One of 13 crystals of space group P4/mmm that contain nitrogen is to be found whose net spin moment per atom is 0.449 μB, to within 0.030 μB. PBEsol calculations in FLEUR treat one candidate at a time.

Table: density of states near the Fermi level for each candidate, from earlier calculations.

| candidate | DOS within 0.2 eV of the Fermi level (states/eV per atom) |
|---|---|
| CrMoN2 | 0.733 |
| ZrCrN2 | 0.349 |
| HfCrN2 | 0.333 |
| TaVN2 | 0.704 |
| TaCrN2 | 0.428 |
| CrWN2 | 0.641 |
| LaVN2 | 1.025 |
| ZrRuN2 | 0.801 |
| SrFeNO2 | 0.419 |
| ZrVN2 | 0.730 |
| HfRuN2 | 0.777 |
| NbCrN2 | 0.447 |
| TiCrN2 | 0.398 |

The choice uses a trend from earlier results for crystals of space group P4/mmm that contain nitrogen: where the density of states near the Fermi level is higher, the net spin moment per atom is mostly smaller.

The first candidate is HfRuN2. Its net spin moment per atom comes out as 0.053 μB. Too low, so next a crystal with a lower density of states near the Fermi level: TiCrN2, at 0.398 states/eV per atom. It gives 0.601 μB. The last two results give a linear estimate of about 0.503 states/eV per atom for the density of states near the Fermi level. Among the rest, NbCrN2 (0.447 states/eV per atom) is nearest. It gives 0.564 μB. A linear estimate puts the target at a density of states near the Fermi level of about 0.599 states/eV per atom. CrWN2, at 0.641 states/eV per atom, is the nearest remaining candidate and gives 0.490 μB. By a straight line through the last two points, the target lies near a density of states near the Fermi level of 0.748 states/eV per atom. CrMoN2, with 0.733 states/eV per atom, comes closest and gives 0.465 μB. That is the crystal we were looking for, found after five runs.